To find the pressure that brings the lattice parameter a of MgGeO3 (C2/c) to 9.7028 Å (within 0.0080 Å), a series of PBE calculations was run in GPAW. Runs are available only at 0, 1.5, 3, 4.5 and 6 GPa.

Starting at 0 GPa yields 9.7510 Å.

So far the value is too high, and pressure usually shortens the lattice parameters. On that basis 1.5 GPa is next. Outcome: 9.7040 Å. Since this is within tolerance, the search ends after two runs.